The mean nearest-neighbour distance is to be calculated with PBEsol in VASP, one crystal at a time, until one of 13 crystals of three elements is found with a value of 2.5345 Å, within 0.0400 Å.

As a guide, the mean atomic mass of each candidate, already known, is listed in the following table.

```json
[
  {"candidate": "Mg3ZnS4 (Cmmm)", "mean atomic mass (u)": 33},
  {"candidate": "Pb4As2O (I4/mmm)", "mean atomic mass (u)": 142},
  {"candidate": "CaZn2As2 (P-3m1)", "mean atomic mass (u)": 64},
  {"candidate": "La2I3Br3 (P-6)", "mean atomic mass (u)": 112},
  {"candidate": "MgTiO3 (R32)", "mean atomic mass (u)": 24},
  {"candidate": "YAl4Ni3 (Im-3m)", "mean atomic mass (u)": 47},
  {"candidate": "CrCoB8 (P2/m)", "mean atomic mass (u)": 20},
  {"candidate": "TaMo3As4 (P-6m2)", "mean atomic mass (u)": 96},
  {"candidate": "In3SbP2 (C222_1)", "mean atomic mass (u)": 88},
  {"candidate": "LiNi2Si (Heusler)", "mean atomic mass (u)": 38},
  {"candidate": "Mg6Te5Se (Cm)", "mean atomic mass (u)": 72},
  {"candidate": "TiMoSi4 (Amm2)", "mean atomic mass (u)": 43},
  {"candidate": "AlNO4 (P3_121)", "mean atomic mass (u)": 17}
]
```

The choice of candidates is guided by a trend seen in earlier results for crystals of three elements: where the mean atomic mass is higher, the mean nearest-neighbour distance is mostly larger as well.

Pb4As2O is calculated first, and its mean nearest-neighbour distance is 2.6374 Å.

Because the last result exceeds the target, La2I3Br3 is taken next for its lower mean atomic mass of 112 u. Its result is 3.1636 Å.

La2I3Br3 takes the value further from the target, not closer, which shows that the mean atomic mass is only part of the picture. The search carries on. Since the value is too high, the next crystal should have a lower mean atomic mass. The choice is CaZn2As2, at 64 u, and it yields 2.5983 Å.

Joining the last two results by a straight line gives a mean atomic mass of roughly 59 u for the target. The nearest candidate left is YAl4Ni3 (47 u), and it gives 2.6747 Å.

The result for YAl4Ni3 moved away from the target, against the rule of thumb, so the mean atomic mass is not all that counts. The search continues. Since the value is too high, the next crystal should have a lower mean atomic mass. The choice is Mg3ZnS4, at 33 u, and it yields 2.5553 Å.

With this the search is complete. This crystal meets the target of 2.5345 Å within the tolerance.